Which of 16 crystals that contain indium has an elastic constant C33 of 291 GPa, within 8 GPa? This is answered by calculating the elastic constant C33 of one candidate at a time, with MACE-MPA-0 in MACE.

The following table collects the mean nearest-neighbour distance of the candidates, as found in earlier calculations.

```
candidate,mean nearest-neighbour distance (Å)
LaInPt (P-62m),2.97
ScIn2Cu3O6 (P-3m1),1.94
GaInCu2Pd2 (P-6m2),2.58
AlInHgO4 (R3m),2.03
In3NiAg (P3m1),2.75
YInO3 (R3c),2.18
AlInCu2S4 (P-3m1),2.23
AlIn5PN5 (P3m1),2.15
In2CdSe4 (I-4),2.65
Al2Ga3InP6 (P3m1),2.39
AlInSbP (P-4m2),2.55
In5As2P3 (I-4m2),2.61
AlIn4As3P2 (R3m),2.56
MgHfIn2O6 (P-3m1),2.12
GaIn4As4P (I-4m2),2.61
SrAlInO4 (R3m),2.04
```

Within crystals that contain indium, previous results show an opposite trend between the two properties: as the mean nearest-neighbour distance increases, the elastic constant C33 mostly decreases. The next candidate is chosen with this in mind.

AlInSbP is calculated first, with a result of 84 GPa. The last result is too low, so a crystal with a smaller mean nearest-neighbour distance is next: ScIn2Cu3O6, whose mean nearest-neighbour distance is 1.94 Å. It gives 293 GPa. The search stops here, since this crystal is the one that was looked for.